Which of 8 crystals that contain gallium has a formation energy of -0.2138 eV/atom, within 0.0200 eV/atom? To find out, I calculated the formation energy for one candidate at a time. I used revTPSS in VASP. The next table shows one value per candidate. It is the volume per atom, taken from earlier calculations.

\begin{tabular}{lrr}
\hline
candidate & structure & volume per atom (Å³) \\
\hline
AlGaRu2 & P4/mmm & 13.29 \\
GaInAs2 & P3m1 & 25.72 \\
GaSb & zinc blende & 28.71 \\
AlGaInSb3 & P3m1 & 31.05 \\
GaInN2 & P3m1 & 13.65 \\
GaInSb2 & P3m1 & 31.83 \\
GaN & wurtzite & 11.51 \\
GaInP2 & P3m1 & 23.02 \\
\hline
\end{tabular}

The choice of candidate follows earlier results. For crystals that contain gallium, the volume per atom and the formation energy mostly rise together.

The first candidate is AlGaInSb3. Its formation energy comes out as -0.0553 eV/atom.

The last result is above the target. So I looked for a smaller volume per atom. GaInP2 has a volume per atom of 23.02 Å³ and gives -0.2200 eV/atom.

The result lies within the tolerance. This crystal is the answer, found after two runs.